## The density of crystals of space group P4/mmm that contain antimony: locating a chosen value

To find which of 12 crystals of space group P4/mmm that contain antimony reaches a density of 2.910 g/cm³ within 0.100 g/cm³, calculations with PBE in VASP are made candidate by candidate.

Listed below is the mean atomic mass of every candidate, which is known in advance.

| candidate | mean atomic mass (u) |
|---|---|
| Be2SbP3 | 39 |
| Ga2SbP3 | 59 |
| Sc3B2Sb | 46 |
| B3Sb2P | 51 |
| YSnSbC2 | 71 |
| SbSe2 | 93 |
| GaIn3SbN | 92 |
| Ga3Sb5 | 102 |
| Ge2Sb2Te | 103 |
| Sb2P3H | 56 |
| Ge2Sb2S | 84 |
| Ge2Sb2Se | 94 |

Among crystals of space group P4/mmm that contain antimony, a higher mean atomic mass has mostly gone with a higher density in earlier results, and this guides the search.

The first candidate is Sb2P3H, and its density comes out as 3.543 g/cm³. That is too high, so a crystal with a lower mean atomic mass comes next: Sc3B2Sb, whose mean atomic mass is 46 u. It gives 2.850 g/cm³. Since this is within the tolerance of the target value, this crystal is the one that was looked for, found after two runs.